To find the strain along [1-100] under uniaxial stress at which Cd6Te4SeS (P3) has a uniaxial stress of 0.49 GPa (within 0.10 GPa), I ran r2SCAN calculations in VASP 6.6.1. Only -2.4, -1.2, +1.2 and +2.4 % are available as settings for the runs.

The first run is at -1.2 % and gives -0.50 GPa. So far the value is too low. The next setting follows from the fact that more stretching needs more tensile stress, which points to +1.2 %. Its result is 0.47 GPa. That result is within the tolerance of the target, which ends the search.